**Search among films with (010) faces for a target maximum atomic spin moment**

Among 8 films with (010) faces, a maximum atomic spin moment of 2.648 μB, within 0.090 μB, is sought. Each candidate is calculated in turn with LDA in VASP 6.6.1. The structures used here were relaxed with PBEsol in advance.

Earlier calculations provide the density of states near the Fermi level listed below for each candidate.

| candidate | crystal structure | film | DOS within 0.2 eV of the Fermi level (states/eV per atom) |
|---|---|---|---|
| NbMn(010) | Cmmm | 13.4 Å | 1.24 |
| FeB4(010) | Pnnm | 7.9 Å | 0.36 |
| FeCo(010) | Cmmm | 8.0 Å | 1.16 |
| Ir3Ru3Se2O10(010) | – | 10 Å, Se at the surface | 0.70 |
| FeCoRu(010) | – | 8 Å, Ru at the surface | 1.47 |
| Fe2Co(010) | – | 8 Å, Fe at the surface | 1.13 |
| FeNiB(010) | Ima2 | 10.0 Å | 0.91 |
| VMo2Si5Ge(010) | Cm | 9.0 Å | 0.68 |

The choice is guided by earlier results for films with (010) faces: a higher density of states near the Fermi level usually comes with a larger maximum atomic spin moment.

The first candidate is FeB4(010), with a maximum atomic spin moment of 0.287 μB. The value falls short of the target, so the next candidate has a higher density of states near the Fermi level. Fe2Co(010), at 1.13 states/eV per atom, gives 2.558 μB. The result is within the tolerance. This crystal is the one sought, found after two runs.